This entry seeks, among 11 crystals that contain copper, one with a maximum zone-centre phonon frequency without LO shift of 339 cm⁻¹, within 6 cm⁻¹. The maximum zone-centre phonon frequency without LO shift is calculated for one candidate at a time with PET-OMat-S in UPET.

For every candidate the mean atomic mass is already available:

| candidate | mean atomic mass (u) |
|---|---|
| Al3Cu2Pt (P4/mmm) | 67 |
| MnCuAgSnSe4 (I-4) | 83 |
| MgCuN (half-Heusler) | 34 |
| Cu2PtRh (P4/mmm) | 106 |
| Co2Cu4Ag (C2/m) | 69 |
| Li2FeCuO4 (I-4m2) | 25 |
| TaCu (NiAs type) | 122 |
| MgCu5S6 (Cm) | 45 |
| Ga6CuRu (P-6m2) | 73 |
| Cu6PtAs (Fm-3m) | 81 |
| CuSn4 (I4/mmm) | 108 |

Among crystals that contain copper, a higher mean atomic mass has mostly gone with a lower maximum zone-centre phonon frequency without LO shift in earlier results, and the search uses this to choose.

For Li2FeCuO4, the first candidate, the calculation gives 541 cm⁻¹.

Since the result exceeds the target, Cu6PtAs follows, its mean atomic mass being higher at 81 u. The result is 228 cm⁻¹.

From a linear estimate the target lies near a mean atomic mass of 61 u. Among the candidates left, Al3Cu2Pt at 67 u is closest. It returns 341 cm⁻¹.

Here the crystal that was looked for is found, and no further candidates are needed.